# Adjustment of strain along [110] under uniaxial stress to a target volume per atom in GeO2 (rutile)

The target is a volume per atom of 9.88 Å³ for GeO2 (rutile), with a tolerance of 0.01 Å³. The strain along [110] under uniaxial stress is varied between runs, each calculated with PBE in VASP. At settings other than -0.75, 0, +0.75 and +1.5 %, no runs could be done.

At 0 %, the first calculation yields 9.75 Å³. It is known that stretching a crystal usually gives it more volume. With the current value too low, the search therefore moves to +0.75 %, where the result is 9.81 Å³. A straight line fitted through the two latest points meets the target near +1.62 %. The closest setting available, +1.5 %, yields 9.88 Å³. With this value the tolerance is met, and the search is complete.